At which biaxial strain in the (0001) plane does Ti (hcp) attain a density of 4.808 g/cm³, to within 0.007 g/cm³? This was determined from LDA calculations performed with SIESTA 5.4.2. Calculations are available only at the following settings: 0, +0.8, +1.6 and +2.4 %.

The search started at 0 % with a result of 4.902 g/cm³.

Because stretching a crystal usually lowers its density, a value that is too high indicates on which side the target lies. The next run was therefore made at +1.6 % and yielded 4.811 g/cm³. This agrees with the target of 4.808 g/cm³ within the tolerance, and the search ends after two runs.